Selecting by volume per atom among crystals that contain magnesium

Among 10 crystals that contain magnesium, I wanted to find one with a volume per atom of 19.79 Å³, allowing 0.70 Å³. Rather than calculating all of them, I computed the volume per atom with PBE in CP2K 2026.2 for one candidate after another. To guide the search, I use the mean atomic mass, which is known for all candidates and given below.

```
candidate          mean atomic mass (u)
Mg3Te2S (I-4m2)                    60.0
CaMgC2O6 (R-3)                     18.4
MgPt (P2_13)                      109.7
Mg2TiGeO6 (R3)                     26.5
Li2MgSn (Heusler)                  39.2
MgCu2SiTe4 (I-4)                   86.2
MgSc2SnO6 (P-6m2)                  32.9
Mg3Zn2S5 (Immm)                    36.4
Mg4SiGe (P4/nmm)                   33.0
CaMg2Sb2 (P-3m1)                   66.4
```

Earlier results for crystals that contain magnesium show that those with a higher mean atomic mass mostly have a larger volume per atom. I use this to guide the choice of the next candidate.

For MgCu2SiTe4, the first candidate, I obtain 28.96 Å³. As the value is too high, I went on to Li2MgSn, whose mean atomic mass of 39.2 u is lower. The calculation gives 19.34 Å³. That matches the target of 19.79 Å³, and the search among the crystals is complete.